# Finding the pressure that gives CuPt (R-3m) the lattice parameter c we want

Here we're looking for the pressure that gives CuPt (R-3m) a lattice parameter c of 13.309 Å, within 0.010 Å. The calculations are done with MEAM in LAMMPS. The runs are limited to 0, 1.5, 3 and 6 GPa, with nothing in between.

At 1.5 GPa, the result is 13.376 Å. So far the result is too high. The physics helps here: pressure usually shortens the lattice parameters. Following that, we pick 6 GPa, which comes out at 13.202 Å. The linear estimate from the last two runs puts the target at about 3.2 GPa. At 3 GPa, the nearest option, we get 13.315 Å. That lands inside the tolerance around the target of 13.309 Å, so we stop.